The task is to find the biaxial strain in the (100) plane at which SiGeSn (Cm) has a mean nearest-neighbour distance of 2.485 Å, within 0.001 Å. The runs use GFN1-xTB in tblite 0.8.0. Runs can be done only at -0.8, 0, +0.8 and +1.6 %.

Run one is made at 0 % and gives 2.475 Å. So far the result is too low, and stretching a crystal usually moves its atoms apart. This points to +0.8 % as the next setting. It gives 2.481 Å. The straight line through the last two points meets the target near +1.33 %. Next, then, is +1.6 %, with 2.487 Å. Neither +0.8 % nor +1.6 % gives a result within the tolerance, although the target of 2.485 Å lies between them and no setting exists in between. The nearer one is +1.6 %, which gives 2.487 Å. Interpolating linearly, the target would be reached at about +1.33 %.